Which of 13 crystals of four elements has a band gap of 2.150 eV, within 0.100 eV? I calculated the band gap with PBE in CP2K, one candidate at a time. The geometries were relaxed beforehand, using r2SCAN. For every candidate, the mean atomic mass is already known:

| candidate | mean atomic mass (u) |
|---|---|
| La2SnPbO6 (P4/mmm) | 70.0 |
| LuYRu6C4 (P6/mmm) | 76.5 |
| ZrIn2PbO6 (R32) | 62.4 |
| Ti2TaNbSi4 (Pmm2) | 60.2 |
| ZrTi2NbSi8 (Pm) | 42.0 |
| Mg2HfGeO6 (Cc) | 39.6 |
| Ba2TiSnO6 (Amm2) | 53.7 |
| ZrTiGe2O6 (Amm2) | 38.0 |
| HfSiSn2O8 (Pmmm) | 47.7 |
| Hf3TiAl2C2 (P-3m1) | 82.7 |
| Zn2Pb3Te4Se (C2/m) | 134.2 |
| Si2Ge2SnC (I-4m2) | 55.4 |
| NaSn2BiO6 (P4mm) | 56.5 |

Earlier results offer a useful hint for crystals of four elements. Those with a higher mean atomic mass mostly have a smaller band gap, so I chose with that in mind. First up is ZrIn2PbO6, with a band gap of 1.827 eV. Falling short of the target, I turned to a crystal with a lower mean atomic mass, Si2Ge2SnC at 55.4 u. It gives 0.000 eV. That step with Si2Ge2SnC took me further from the target, which shows that the mean atomic mass is not everything. The search goes on. Since the value is too low, I chose ZrTiGe2O6, with a mean atomic mass of 38.0 u, which is lower. The result is 2.441 eV. A straight line through the last two results puts the target at a mean atomic mass of about 40.1 u. Of the remaining candidates, Mg2HfGeO6 comes nearest (39.6 u), and it gives 3.283 eV. Against the rule of thumb, the result for Mg2HfGeO6 drifted away from the target. The mean atomic mass alone does not decide, and I went on. Since the value is too high, I chose Ba2TiSnO6, with a mean atomic mass of 53.7 u, which is higher. The result is 2.116 eV. That value is what I was looking for, so the search ends with this crystal.